The goal is a mean nearest-neighbour distance of 2.2058 Å for NaScF4 (P-6), with a tolerance of 0.0010 Å, and the setting we vary is the biaxial strain in the (11-20) plane. Each run is a PET-OMat-S calculation in UPET. The set of possible runs is limited to -1, 0, +1 and +2 %.

At 0 %, the first calculation comes out at 2.1918 Å. The value so far is too low. We know that stretching a crystal usually moves its atoms apart, so the next setting should lie on the side that corrects this. That points to +1 %, which gives 2.2004 Å. If we draw a straight line through the last two runs, it reaches the target at about +1.6 %. The nearest setting we can use is +2 %, and that gives 2.2055 Å. That meets the target of 2.2058 Å within the tolerance. The search took three runs in total.